The biaxial strain in the (0001) plane is varied until the calculated volume per atom of Co4Si3Ge (R3) comes within 0.020 Å³ of 11.255 Å³. All runs use PBEsol in GPAW 26.7.0. No settings other than 0, +1, +2 and +3 % are accessible to calculation.

At 0 %, the first run yields 10.972 Å³.

At this stage the result was too low. It is known that stretching a crystal usually gives it more volume. Accordingly, the search moved to +2 %, where the calculated value was 11.250 Å³. This satisfies the tolerance. In total the search comprised two runs.